Using r2SCAN in VASP, the maximum zone-centre phonon frequency without LO shift is calculated for candidates from a set of 12 crystals that contain phosphorus, one after another, until one reaches 499.61 cm⁻¹ within 9.00 cm⁻¹. Earlier calculations give the bulk modulus of each candidate, as listed in the following table.

| candidate | structure | bulk modulus (GPa) |
|---|---|---|
| AlP | zinc blende | 90.91 |
| In3P2N | P3m1 | 79.48 |
| Ga2InSbP2 | P3m1 | 64.42 |
| In3SbAsP | Imm2 | 53.83 |
| In2AsP | R3m | 63.12 |
| Ga2PN | P-4m2 | 126.77 |
| AlP | wurtzite | 90.77 |
| K4CdAsP | R3m | 17.05 |
| CaCd2P2 | P-3m1 | 61.43 |
| AlIn2AsP2 | I-4m2 | 72.13 |
| B2AsP | P-4m2 | 156.16 |
| Ga4As3P | P-43m | 75.92 |

Among crystals that contain phosphorus, a higher bulk modulus has mostly gone with a higher maximum zone-centre phonon frequency without LO shift in earlier results, and the search makes use of this. The calculation for AlIn2AsP2, the first candidate, gives 402.32 cm⁻¹. Since the result is below the target, a crystal with a higher bulk modulus is chosen next. This is AlP (zinc blende), whose bulk modulus is 90.91 GPa, and its result is 438.77 cm⁻¹. The last two results, joined by a straight line, indicate a bulk modulus of about 122.26 GPa. The next candidate is therefore Ga2PN, whose bulk modulus of 126.77 GPa is closest, and the calculation gives 505.35 cm⁻¹. After three runs, Ga2PN is found to meet the target, with a calculated value of 505.35 cm⁻¹.